Target for Pd (fcc): bulk modulus of 165.17 GPa, tolerance 2.00 GPa. The setting varied is share of Pd replaced by Cu. Calculations use PBEsol in VASP. We can compute at 0, 25, 50, 75 and 100 %, and at no setting in between.

The starting run, at 75 %, yields 177.07 GPa.

The value is above target. To find the direction, a second run at 25 % gives 195.01 GPa.

Direction reversed. Run at 100 % returns 165.70 GPa.

Close enough to the target of 165.17 GPa. Search finished.